**Screening crystals that contain tellurium for a specified volume per atom**

Of 13 crystals that contain tellurium, which reaches a volume per atom of 13.4 Å³, within 0.9 Å³? Calculations with SevenNet-l3i5 in SevenNet 0.13.0 answer this, one candidate at a time.

The following table gives the known mean atomic mass of each candidate.

```
candidate        structure  mean atomic mass (u)
Mg3Ag2P2Te          P4/mmm                    60
ZnPbTe2               P3m1                   132
Ga2CuAgTe2SeS           P1                    85
Fe2TeS3                 Pm                    56
CdCu2GeTe4            Ama2                   103
ZnCdHg2Te4           I-42m                   136
Ge2SnTeSe2           P-3m1                    92
RuSbTe              P2_1/c                   117
Mg2Mn2Te3Se           P3m1                    78
Mg4SnTe2S3            I4mm                    57
BaTe             rock salt                   132
CuTe           zinc blende                    96
MgSn2TeO6            Fm-3m                    49
```

Among crystals that contain tellurium, those with a higher mean atomic mass have mostly had a larger volume per atom in earlier results, and the search uses this.

Ga2CuAgTe2SeS is calculated first and gives 26.0 Å³.

Too high. Next is a crystal with a lower mean atomic mass: MgSn2TeO6, at 49 u. It gives 12.8 Å³.

The result is within the tolerance. This crystal is the one sought, found after two runs.